# Target volume per atom of Si2SnO6 (C2): determination of the pressure

Target: a volume per atom of 13.6 Å³ for Si2SnO6 (C2), within 0.1 Å³, set by pressure. Runs use PET-OMat-S in UPET. The choice of setting is restricted to 0, 3, 6 and 9 GPa.

The search begins at 6 GPa, giving 12.7 Å³.

The value so far is too low. Since pressure lowers the volume per atom, the next setting is 0 GPa, which gives 14.9 Å³.

A straight line through the last two runs reaches the target at about 3.5 GPa. The nearest available setting, 3 GPa, gives 13.6 Å³.

This meets the target within the tolerance, and no further runs are needed.